We search for the thickness of a film with (110) faces that brings the band gap of AgGaS2 (I-42d) to 1.931 eV, within 0.040 eV, using PBE calculations in CP2K. Runs can be made at 4.1, 6.1, 8.2 and 10.2 Å and at no other settings.

At 8.2 Å, the first run yields 1.620 eV. Too low, and the direction is not yet known. A probe at 4.1 Å gives 2.438 eV. The results at 4.1 Å and 8.2 Å bracket the target. A run at 6.1 Å, between them, gives 1.945 eV. The result meets the target of 1.931 eV within tolerance, so the search stops here, after three runs.